## A search over share of Si replaced by Ge for a chosen shear modulus of Si (diamond)

This search concerned the share of Si replaced by Ge needed for Si (diamond) to reach a shear modulus of 63.68 GPa, within 0.50 GPa. The shear modulus was calculated with LDA, using CP2K 2026.2. Only the settings 0, 25, 50, 75 and 100 % were available for the runs.

Starting at 50 %, the first result was 62.42 GPa. Too low a value had been obtained, and with only one run the direction was unclear. At 100 %, the second run gave 54.96 GPa. The last step had gone the wrong way, so the next run was made on the other side, at 25 %. It gave 63.89 GPa. Since this fell within the tolerance, the search stopped after three runs. Interpolating between the runs, exactly 63.68 GPa would have been reached at about 28.6 %.

For reference, the runs were gathered in the following table in chronological order.

```
share replaced (%)  shear modulus (GPa)
50                                62.42
100                               54.96
25                                63.89
```